This memo describes a search for the pressure at which ZnGa6SiN8 (Pm) has a band gap of 1.75 eV, within 0.02 eV. Each run is a calculation with PBEsol in Quantum ESPRESSO. The available settings are limited to 0, 3, 6, 9 and 12 GPa, and no runs are possible between or beyond them.

The search begins at 0 GPa. The result is 1.65 eV. The starting setting sat at the edge of what is available, and the value it produced is too low. That leaves only settings on one side. Running 3 GPa next gives 1.74 eV. This meets the tolerance, and no further runs are needed.